## A crystal with the wanted density among crystals that contain tantalum

Target: a density of 8.0 g/cm³, within 0.3 g/cm³, among 9 crystals that contain tantalum. Each candidate is calculated separately with rev-vdW-DF2 in CP2K.

For reference, the mean atomic mass of each candidate, known beforehand:

```
candidate	structure	mean atomic mass (u)
Hf2TaC3	Immm	96
HfTaB2	P4/mmm	95
TiTaSi4	F222	57
TaNbAg2S6	Pmc2_1	68
TaNbWSi6	Fmm2	70
TaC	P-62m	96
Ta2NbCN2	Amm2	82
Ti3Ta3Al2C4	P-3m1	66
Ta3NbC4	Cmmm	85
```

Guide for the choice: in earlier results for crystals that contain tantalum, those with a higher mean atomic mass mostly also have a higher density.

Candidate 1 is TaC, with a density of 13.3 g/cm³.

The result is above the target, so the next candidate should have a lower mean atomic mass. TaNbWSi6 has 70 u and comes out at 8.0 g/cm³.

This crystal fits the target of 8.0 g/cm³. The search ends here.